The aim here is to find the share of Li replaced by Ag at which the refractive index of LiCl (rock salt) comes to 1.99, within 0.03. Each step is a PBEsol calculation run in VASP 6.6.1. Since calculations could be done at 0, 25, 50, 75 and 100 % only, the question must be answered among these values.

A first calculation at 25 % yields 1.91. Too low so far. Since one run alone does not show which way to go, a second one follows at 75 %, yielding 2.20.

A linear estimate based on the last two results gives about 39 %. The closest setting available is 50 %, and there the result is 2.06. Neither 25 % nor 50 % gives a result within the tolerance, although 1.99 lies between their results and the two are adjacent settings. The best we can report is 50 %, with 2.06. A linear estimate places the target near 38 %.